Target: a formation energy of -1.63 eV/atom, within 0.07 eV/atom, among 12 crystals that contain germanium. Calculations run one candidate at a time, with PBEsol in VASP 6.6.1.

Mean nearest-neighbour distance of each candidate, from earlier calculations:

<table>
<tr><th>candidate</th><th>mean nearest-neighbour distance (Å)</th></tr>
<tr><td>W2Mo2Si7Ge (Pm)</td><td>2.5896</td></tr>
<tr><td>YAuGe (P6_3mc)</td><td>2.7261</td></tr>
<tr><td>Ge3TeSeS (Cm)</td><td>2.6124</td></tr>
<tr><td>Ge5Se3S2 (C2/m)</td><td>2.7037</td></tr>
<tr><td>Hf3GeO8 (P3)</td><td>1.8501</td></tr>
<tr><td>Cs3Rb3Au2Ge8 (Pmm2)</td><td>2.9160</td></tr>
<tr><td>Zr2Si3GeN8 (R3m)</td><td>1.9160</td></tr>
<tr><td>Si4GeSn (C222_1)</td><td>2.4170</td></tr>
<tr><td>In2GeSnO7 (Cm)</td><td>1.8920</td></tr>
<tr><td>TiTaSi3Ge (C2)</td><td>2.5546</td></tr>
<tr><td>Ir4SiGe (P-6m2)</td><td>2.5111</td></tr>
<tr><td>SiGe3O8 (C2)</td><td>1.7000</td></tr>
</table>

Among crystals that contain germanium, a larger mean nearest-neighbour distance has mostly gone with a higher formation energy in earlier results, so that guides which candidate to try.

First candidate: YAuGe, with a formation energy of -0.91 eV/atom.

That is too high, so the next candidate should have a smaller mean nearest-neighbour distance: Si4GeSn, with 2.4170 Å, which gives 0.08 eV/atom.

Against the rule of thumb, Si4GeSn moved the result away from the target. So the mean nearest-neighbour distance is not the only factor. Searching on. Since the value is too high, SiGe3O8 is tried next for its smaller mean nearest-neighbour distance of 1.7000 Å. It gives -1.99 eV/atom.

Linear estimate from the last two results: a mean nearest-neighbour distance of about 1.8247 Å. Next is Hf3GeO8 (1.8501 Å), the closest left, with -2.90 eV/atom.

The result for Hf3GeO8 moved away from the target, against the rule of thumb, so the mean nearest-neighbour distance is not all that counts. The search goes on. To raise the result, the next crystal has a larger mean nearest-neighbour distance: Zr2Si3GeN8, at 1.9160 Å. Its calculation gives -0.94 eV/atom.

Since the value is too high, In2GeSnO7 is tried next for its smaller mean nearest-neighbour distance of 1.8920 Å. It gives -1.65 eV/atom.

This is the crystal sought, and the search ends.